Calculations with PBEsol in Quantum ESPRESSO were made to find at which biaxial strain in the (0001) plane the strain normal to the plane of AlGaO3 (R32) would come to -1.2 %, with a tolerance of 0.1 %. Only the settings -2, -1, +1 and +2 % were open to calculation.

A first run was made at -2 %. It gave 1.3 %.
So far the result had been too high. It is known that a crystal that is stretched in a plane usually gets thinner across it. The search therefore moved to -1 %, and this gave 0.7 %.
A straight line through the two most recent runs met the target at roughly +2.2 %. Since +2 % was the nearest available setting, it was taken next. It gave -1.3 %.
The result was therefore close enough to the target of -1.2 %, and no further runs were made.